We want to find the biaxial strain in the (001) plane at which NbCr2Si6 (C222) has an in-plane stress of 6.732 GPa, within 0.800 GPa. The runs are done with PBE in GPAW 26.7.0. Keep in mind that calculations are available only at -2, -1, +1 and +2 %, so the answer has to be one of these settings.

At -1 %, the first calculation yields -4.095 GPa. So far the result is too low. Recall that more stretching needs more tensile stress. Following that, we try +1 % next and obtain 3.676 GPa.

The linear estimate through the last two runs is about +1.8 %. At +2 %, the nearest setting available, the result is 6.952 GPa. This meets the target of 6.732 GPa within the tolerance, so no further runs are needed.